Using the unnamed code and PBEsol, we search for the share of Si replaced by Sb at which SiO2 (C2) reaches a gap between filled and empty levels of 0.67 eV within 0.04 eV. Calculations are available only at the following settings: 0, 5, 12.5 and 25 %.

To start, we try 0 %, which gives 5.76 eV. Our first choice was an extreme setting, and it produced a value that is too high. Only one side of the range is left to search. Running 12.5 % gives 0.65 eV. With this result inside the tolerance, the search ends after two runs. An interpolated estimate for exactly 0.67 eV is about 12.45 %.